Finding a crystal with a set mean nearest-neighbour distance among crystals that contain tantalum

We search 12 crystals that contain tantalum for a mean nearest-neighbour distance of 1.793 Å, within 0.030 Å, running WC in SIESTA 5.4.2 for one candidate at a time.

The table below gives the known mean atomic mass of every candidate.

| candidate | structure | mean atomic mass (u) |
|---|---|---|
| Sr2TaBiO6 | Pmm2 | 66.12 |
| TaNbSb4 | P2/c | 126.82 |
| TaW2N3 | P-62m | 98.44 |
| TiTaO4 | Cmmm | 48.80 |
| TaCu3Se4 | P-43m | 85.93 |
| TaNb3Bi2As2 | Pmm2 | 128.43 |
| K2TaNbO6 | P4/mmm | 44.80 |
| TaTeF2 | P4/mmm | 86.64 |
| TaVO5 | Pmn2_1 | 44.56 |
| TaSbO5 | I4mm | 54.67 |
| TaWTe3S | Pm | 129.94 |
| TaAlO4 | C2/m | 45.32 |

Earlier results for crystals that contain tantalum show that those with a higher mean atomic mass mostly have a larger mean nearest-neighbour distance. We use this to guide the choice. The calculation for TaSbO5, our first candidate, gives a mean nearest-neighbour distance of 1.902 Å. That result is too high, so a crystal with a lower mean atomic mass comes next: TaVO5, whose mean atomic mass is 44.56 u. It gives 1.791 Å. The result is close enough to 1.793 Å, so we have found the crystal we were after.